## Searching crystals of three elements for a chosen volume per atom

The question is which of 10 crystals of three elements has a volume per atom of 11.8 Å³, within 1.0 Å³. The volume per atom is calculated for one candidate at a time with r2SCAN+rVV10 in VASP 6.6.1. Already known for all candidates is the mean atomic mass. It appears in the table.

| candidate | structure | mean atomic mass (u) |
|---|---|---|
| YCuF4 | I-4 | 38.07 |
| SrSiH6 | P4/mmm | 15.22 |
| Tl2PbCl4 | P4/mmm | 108.25 |
| MgBH5 | P4/mmm | 5.74 |
| NbBSe4 | F-43m | 69.93 |
| SrHfBr6 | R-3 | 93.19 |
| SiAsP3 | cubic perovskite | 39.19 |
| LaAgS2 | R-3m | 77.72 |
| LiHF2 | R-3m | 11.49 |
| BAsI6 | R-3m | 105.89 |

This search draws on earlier results for crystals of three elements. In those, the volume per atom was mostly larger when the mean atomic mass was higher. The next candidate is chosen accordingly.

1. First, MgBH5 is calculated. It gives 6.0 Å³.
2. A result that is too low calls for a higher mean atomic mass. The candidate SrSiH6 has 15.22 u. It yields 7.9 Å³.
3. The linear estimate from the last two results is a mean atomic mass of roughly 34.68 u. YCuF4, with 38.07 u, is the closest of those left, and its result is 12.2 Å³.

The crystal matches the target within the tolerance. No further candidates are needed.